The aim is to find the biaxial strain in the (111) plane that brings the volume per atom of Mg4TeSe3 (Pm-3m) to 21.977 Å³, to within 0.060 Å³. Calculations use PBEsol in VASP. Any run has to use one of -2, -1, 0, +1 and +2 %.

The first run, at 0 %, gives 21.702 Å³. The value so far is too low. Since stretching a crystal usually gives it more volume, the next run uses +1 %, which gives 21.999 Å³. This lies within the tolerance of the target, so the search ends after two runs. By interpolation, the setting for exactly 21.977 Å³ is about +0.93 %.